The aim of this search is the share of Se replaced by S that brings the ionisation energy of GeSe (single layer) to 4.640 eV within 0.010 eV. All runs use LDA in GPAW 26.7.0. For this question I am limited to the settings 0, 25, 50, 75 and 100 %, and I cannot place runs between them.

At 75 % I get 4.556 eV. The value is too low so far. With only one point the direction is unknown, so next I calculated at 50 % and got 4.493 eV. The last step went the wrong way. The next run, at 100 % on the opposite side, gives 4.641 eV. This is within the tolerance, so I stopped the search after three runs.

The following table gathers the runs discussed above, listed in the sequence in which I performed them.

```
share replaced (%),ionisation energy (eV)
75,4.556
50,4.493
100,4.641
```